### On the biaxial strain in the (0001) plane at which ZrHfTiPb3O9 (P3m1) attains a set volume per atom

The search concerns ZrHfTiPb3O9 (P3m1): which biaxial strain in the (0001) plane gives a volume per atom of 14.165 Å³, within 0.030 Å³? It is carried out with r2SCAN in GPAW 26.7.0. Runs are restricted to the settings -1, 0, +1 and +2 %.

First, +1 % is tried, giving 13.976 Å³. So far the result is too low. It is known that stretching a crystal usually gives it more volume. The next setting was therefore +2 %, which gave 14.155 Å³. With this, the target of 14.165 Å³ is matched within the tolerance. The search ends here.